### Dependence of the maximum zone-centre vibration frequency of Ga5AsP4 (I-4) on share of P replaced by Sb

Calculations with PET-OMat-S+D3(BJ) in UPET serve to find the share of P replaced by Sb that brings the maximum zone-centre vibration frequency of Ga5AsP4 (I-4) to 379.4 cm⁻¹, to within 3.0 cm⁻¹. Calculations are available only at 0, 25, 50, 75 and 100 %, so the answer must be chosen from these settings.

Starting at 100 % gives 244.9 cm⁻¹. A value below the target at the extreme first setting leaves only the settings on one side. Of these, 50 % comes next and yields 352.3 cm⁻¹. Moving on in the same direction to 0 % gives 386.1 cm⁻¹, since the previous step had not gone far enough. The next run is placed at 25 %, between 0 % and 50 %, whose results lie on either side of the target. It gives 369.1 cm⁻¹. The target of 379.4 cm⁻¹ falls between the results for the neighbouring settings 0 % and 25 %, yet both miss it by more than the tolerance. The nearest result is 386.1 cm⁻¹ for 0 %. Linear interpolation places the target at about 10 %.